We searched for the biaxial strain in the (0001) plane that brought the minimum direct gap of HfSiC2 (R3m) to 1.56 eV, to within 0.01 eV, using r2SCAN calculations in GPAW. Only a fixed set of settings was available for the simulations: -2.4, -1.2, 0, +1.2 and +2.4 %.

The first run, at +1.2 %, gave 1.65 eV.

Too high, and with only one point the direction was unknown. A second run at -1.2 % gave 1.54 eV.

The target lay between the results at -1.2 % and +1.2 %, so the next run was at 0 %, between them. It gave 1.59 eV.

Neither of the two neighbouring settings, -1.2 % and 0 %, gave a result within the tolerance, even though 1.56 eV lay between their values. The best of them was -1.2 %, with 1.54 eV. A straight line between the two results met the target at roughly -0.7 %.